Which of 14 crystals of two elements has a maximum zone-centre phonon frequency without LO shift of 367.08 cm⁻¹, within 20.00 cm⁻¹? The maximum zone-centre phonon frequency without LO shift is calculated with r2SCAN+D3(BJ) in VASP 6.6.1 for one candidate at a time.

Previous calculations provide the volume per atom for all candidates.

```
candidate	structure	volume per atom (Å³)
K2S	antifluorite	33.0
NiS2	CdI2 type	15.4
SnS2	CdI2 type	22.9
BeTe	R-3m	23.4
Bi2O3	Fd-3m	17.5
HfO2	CdI2 type	13.7
TiTe2	CdI2 type	27.0
CsBr	CsCl type	39.4
MoSe2	R3m	20.5
InTe	P6_3/mmc	36.1
SiS2	CdI2 type	18.0
In2Te3	R-3m	30.9
TiTe2	R3m	27.5
PbI4	P-43m	44.9
```

Earlier results for crystals of two elements show that those with a larger volume per atom mostly have a lower maximum zone-centre phonon frequency without LO shift. This relation guides the choice among the candidates.

For SnS2, the first candidate, the calculated maximum zone-centre phonon frequency without LO shift is 345.22 cm⁻¹. The value falls short of the target, so the search moves to a smaller volume per atom, taking MoSe2 (20.5 Å³). Its result is 353.76 cm⁻¹. The value matches 367.08 cm⁻¹ within the tolerance, so this is the crystal sought.